**Tuning the lattice parameter c of Zr2CN (P4/mmm) by share of Zr replaced by Hf**

This study addressed the share of Zr replaced by Hf required for a lattice parameter c of 13.9611 Å in Zr2CN (P4/mmm), within 0.0020 Å. The lattice parameter c was calculated with PBE using the unnamed plane-wave code. Only the settings 0, 4.17, 8.33 and 16.67 % were available for the calculations.

The starting point was 0 %, with a result of 13.9920 Å. With the first result too high at an end of the available range, all remaining candidates lay on a single side. 4.17 % was tried next and gave 13.9790 Å. A linear estimate from the last two runs placed the target near 9.9 %. The run at 8.33 %, the closest available setting, yielded 13.9763 Å. Continuing in the same direction beyond the last setting, a run at 16.67 % gave 13.9610 Å. This met the target of 13.9611 Å within the tolerance, completing the search after four runs.